Out of 11 films that contain fluorine, the goal is one with an electron affinity of 1.30 eV, within 0.20 eV. Candidates are calculated one after another with LDA in SIESTA. Before these calculations, the structures had been relaxed with a different method, PBEsol.

For each candidate, the band gap is known from earlier work. The table lists them.

```
candidate       crystal structure                              film  band gap (eV)
CsKSiF6(110)                F-43m                             6.1 Å            7.1
Li2ZrF6(10-10)              P-31m                             8.6 Å            6.7
CsHF2(100)                 I4/mcm                             6.1 Å            6.8
Mg3BrF5(110)                    –           10 Å, Br at the surface            0.9
MgCdF4(100)                  Cmmm                             3.5 Å            2.9
InF3(11-20)                  R-3c                             5.4 Å            3.2
MgF2(110)                       –            10 Å, F at the surface            5.7
Mg3HF5(110)                     –            10 Å, H at the surface            3.3
Mg3ClF5(110)                    –           10 Å, Cl at the surface            2.5
Ge3F(111)                       –  10 Å, H-capped, F at the surface            0.2
KF(001)                 rock salt                            21.2 Å            5.8
```

What helps in picking candidates is that, for films that contain fluorine, earlier results mostly pair a larger band gap with a smaller electron affinity. For Li2ZrF6(10-10), the first one tried, the electron affinity is 2.18 eV. To bring the value down, the next candidate needs a larger band gap. That is CsKSiF6(110), with 7.1 eV, which gives 0.83 eV. To bring the value up, the next candidate needs a smaller band gap. That is CsHF2(100), with 6.8 eV, which gives 0.93 eV. Here is where things stand after three runs: no match. The rule we searched by, together with what the runs gave, puts the band gap of the wanted crystal somewhere from 6.7 eV to 6.8 eV. None of the remaining untried candidates sits in that range. Of everything computed, CsHF2(100) came nearest, with 0.93 eV.